GdNi5 (P6/mmm) and its volume per atom: a scan of strain along [11-20] under uniaxial stress

This entry records a search for the strain along [11-20] under uniaxial stress that brings the volume per atom of GdNi5 (P6/mmm) to 13.856 Å³, with a tolerance of 0.020 Å³. Each run uses MACE-MPA-0 in MACE 0.3.16. The settings open to calculation are limited to -3, -1.5, 0, +1.5 and +3 %.

At 0 %, the first calculation gives 13.767 Å³.

At this stage the result is too low. It is known that stretching a crystal usually gives it more volume, so the search moved to +1.5 %, which gave 13.853 Å³.

The result is within the tolerance, and no further runs are needed.